**Finding a target effective hole mass among crystals that contain iodine**

The goal is a crystal with an effective hole mass of 0.309 mₑ. A deviation of up to 0.070 mₑ is accepted. There are 8 crystals that contain iodine to choose from. We calculate them one by one with PBEsol in Quantum ESPRESSO.

The table below gives the minimum direct gap of every candidate. These values come from earlier calculations.

| candidate | minimum direct gap (eV) |
|---|---|
| CsRbTiI3Br3 (C2) | 0.742 |
| CsPbIBrCl (Pmmm) | 1.284 |
| Cs3RbI4 (Im-3m) | 3.514 |
| NaAgIBr (R3m) | 1.907 |
| Li6PIO5 (F-43m) | 5.306 |
| Cs3RbI2Br2 (R-3m) | 3.807 |
| Cs2AgBiIBr5 (I4mm) | 2.065 |
| CsSnI2Br (Pmmm) | 1.488 |

The choice follows a trend seen in earlier results for crystals that contain iodine. Those with a larger minimum direct gap mostly have a larger effective hole mass.

Cs3RbI2Br2 is calculated first. It gives 1.918 mₑ. Since the result is too high, CsPbIBrCl comes next. Its minimum direct gap of 1.284 eV is smaller. The calculation gives 0.140 mₑ. From the last two results, a linear estimate gives a minimum direct gap of about 1.524 eV. Among the remaining crystals, CsSnI2Br is nearest, at 1.488 eV. The calculation gives 0.278 mₑ. The crystal matches the target within the tolerance. The search ends.